### Search among crystals of four elements for a target minimum direct gap

The minimum direct gap was to come to 0.874 eV, within 0.100 eV, for one of 11 crystals of four elements. The candidates were calculated singly with PBEsol in ABINIT 10.8.3.

For each candidate the volume per atom was known from earlier calculations, as listed in the following table.

| candidate | structure | volume per atom (Å³) |
|---|---|---|
| BaSrZr2O6 | Imm2 | 14.15 |
| YScInN3 | P3m1 | 12.66 |
| GaIn2AsP2 | I-4m2 | 24.43 |
| ScAl2InO6 | R3 | 10.25 |
| AlCuNF | P3m1 | 11.72 |
| Ba2ScNbO6 | Fm-3m | 13.74 |
| AlIn3As2P2 | Cm | 25.35 |
| AlBSbAs | P3m1 | 20.45 |
| Na2TaNbO6 | P4/mmm | 12.23 |
| BaCaTi2O6 | Fm-3m | 12.03 |
| Lu2GaInO6 | P-3m1 | 13.33 |

The choice was guided by earlier results for crystals of four elements, in which a larger volume per atom mostly went with a smaller minimum direct gap. First, AlCuNF was calculated: 1.180 eV. Being too high, the result pointed to a larger volume per atom. Lu2GaInO6 (13.33 Å³) was calculated next and gave 1.141 eV. From the last two results, a linear estimate placed the target near a volume per atom of 24.35 Å³. The candidate closest to this, GaIn2AsP2 with 24.43 Å³, gave 0.371 eV. Too low, so the search moved to a smaller volume per atom, choosing AlBSbAs at 20.45 Å³. It gave 0.884 eV. The search closed with AlBSbAs, whose value of 0.884 eV met the target of 0.874 eV.